The aim here is to find the pressure at which the density of TiTaRu2 (P4/mmm) equals 11.90 g/cm³ to within 0.02 g/cm³. The calculations use MACE-MPA-0 as implemented in MACE. Calculations are available only at 0, 2, 4 and 8 GPa.

A first calculation at 0 GPa yields 11.81 g/cm³. It is known that pressure raises the density. Given a result that is too low, the search continued with 4 GPa, which gave 12.01 g/cm³. From a linear estimate through the last two points, the target lies at about 1.8 GPa. The next run therefore uses 2 GPa and gives 11.91 g/cm³. This meets the target 11.90 g/cm³ within the tolerance, and no further run is needed.